For CaMg2As2 (P-3m1), which pressure gives an isotopically pure lattice thermal conductivity at 300 K of 5.89 W/(m K), within 0.10 W/(m K)? We answer this with calculations in VASP, using PBEsol. A run may be requested at 0, 1, 2, 3 and 4 GPa, but not at any other setting.

Starting at 2 GPa, we obtain 7.16 W/(m K).

The value is too high. A single run cannot tell us in which direction to move, so we try 3 GPa next, which gives 7.80 W/(m K).

Drawing a straight line through the last two results, we expect the target at about 0.0 GPa. The nearest setting we can use is 0 GPa. It gives 5.86 W/(m K).

That is close enough to the target to count, and the search ends here.

The table below lists every run described above, in the order in which it was carried out.

| pressure (GPa) | lattice thermal conductivity at 300 K, single isotopes (W/(m K)) |
|---|---|
| 2 | 7.16 |
| 3 | 7.80 |
| 0 | 5.86 |